Among 10 crystals that contain nitrogen, which one has a minimum direct gap of 6.6 eV, within 0.2 eV? Calculations with HSE06+D3(BJ) in VASP check one candidate at a time. The structures come from an earlier relaxation with PBE. The table below gives the known mean atomic mass of each candidate.

```
candidate          mean atomic mass (u)
GaN (zinc blende)                    42
CaZn2N2 (P-3m1)                      40
BeSiN2 (Pna2_1)                      16
Mg2SiSnN4 (I-4)                      31
Cu3Ag3N2 (P-4m2)                     68
MgZn2N2 (P-3m1)                      37
HgSiPN (P3m1)                        68
Si5GeN8 (Pm)                         23
SrZn2N2 (P-3m1)                      49
ZnGeN2 (R3m)                         42
```

Earlier results for crystals that contain nitrogen help here. In these, the minimum direct gap is mostly smaller when the mean atomic mass is higher.

We begin with HgSiPN and get 0.9 eV. That is too low. So a crystal with a lower mean atomic mass is next: Si5GeN8, with 23 u. It gives 5.6 eV. This is too low, so we need a lower mean atomic mass. BeSiN2 has 16 u. Its result is 6.7 eV. So this is the crystal we wanted. It meets 6.6 eV.